# Tuning the density of Ni4SiGe (P-6m2) by pressure

The aim was to find the pressure at which the density of Ni4SiGe (P-6m2) came to 8.61 g/cm³, within 0.01 g/cm³. The runs used PBEsol in VASP 6.6.1. Only a fixed set of settings was available for the simulations: 0, 2.5, 5 and 7.5 GPa.

Starting at 2.5 GPa, the calculation returned 8.51 g/cm³. The value so far was too low. Since pressure raises the density, the next run used 5 GPa, which gave 8.61 g/cm³. That settled it. The result lay within the tolerance, and two runs had been enough.